This section shows how to search a set of 10 crystals that contain zirconium for an effective hole mass of 0.674 mₑ, within 0.060 mₑ. The effective hole mass of each candidate is calculated in turn with PBEsol in VASP. Earlier calculations have already given the band gap of every candidate. These values are collected in the following table.

| candidate | structure | band gap (eV) |
|---|---|---|
| ZrHfTiGeO8 | I-4 | 3.2 |
| ZrHf2TiO8 | P2/m | 2.3 |
| Zr3TiNi4Sn4 | P-43m | 0.5 |
| Zr3GeO8 | R-3m | 2.2 |
| Zr2GeSnO8 | P2/m | 1.7 |
| ZrSiO4 | P4/nbm | 3.4 |
| Sr3Zr2SnO9 | P4/mmm | 3.0 |
| ZrHf3O8 | P2_1 | 3.8 |
| ZrHfPb3O7 | I4mm | 1.8 |
| Zr3Mn3Ir3SiGe2 | Imm2 | 0.4 |

For crystals that contain zirconium, earlier results suggest a simple rule: where the band gap is larger, the effective hole mass is mostly larger as well. We let this rule guide the search.

For the first run we choose Zr3GeO8, and obtain 1.063 mₑ. Because this is too high, the next run is for ZrHfPb3O7, a crystal with a smaller band gap (1.8 eV). It yields 0.615 mₑ. This crystal therefore meets the target of 0.674 mₑ, and the search is complete. It took two runs.